I am looking for a crystal among 13 crystals that contain hafnium whose band gap is 1.51 eV, within 0.08 eV. Each candidate is calculated in turn with PBE in CP2K. Structural relaxation was done beforehand with PBEsol.

Each candidate's mean atomic mass is already available and appears in the table below.

| candidate | mean atomic mass (u) |
|---|---|
| HfSn3O8 (P2/m) | 55.2 |
| ZrHfTi2Se8 (Pmm2) | 83.1 |
| Hf3Ta3Al6C10 (P-3m1) | 61.8 |
| ZrHf2MoN4 (P3m1) | 75.0 |
| HfTi2NiSi4 (Pm) | 55.7 |
| HfTaNbN3 (I4mm) | 82.4 |
| Ce2HfO6 (P-3m1) | 61.6 |
| ZrHfSe4 (Pc) | 97.6 |
| Zr3HfSe8 (Amm2) | 90.3 |
| Ba3HfTi2O9 (Amm2) | 55.3 |
| ZrHfMo2N4 (C2) | 64.7 |
| HfTi2GeO8 (Pmm2) | 39.6 |
| HfSi3O8 (P2/m) | 32.6 |

Among crystals that contain hafnium, the mean atomic mass and the band gap have mostly moved in opposite directions in earlier results: where the mean atomic mass is higher, the band gap is usually smaller. The search uses this as a guide.

1. Hf3Ta3Al6C10 is calculated first and gives 0.00 eV.
2. That is too low, so the next candidate should have a lower mean atomic mass: HfSi3O8, with 32.6 u. It gives 1.76 eV.
3. A linear estimate from the last two results gives a mean atomic mass of about 36.7 u. The closest remaining candidate is HfTi2GeO8 (39.6 u). Its result is 1.99 eV.
4. HfTi2GeO8 does not follow the rule of thumb: its result moved away from the target. So mean atomic mass is not the whole story. The search goes on. Since the value is too high, a higher mean atomic mass is needed. HfSn3O8 has 55.2 u and gives 1.50 eV.

That matches the target of 1.51 eV, and the search stops after four runs.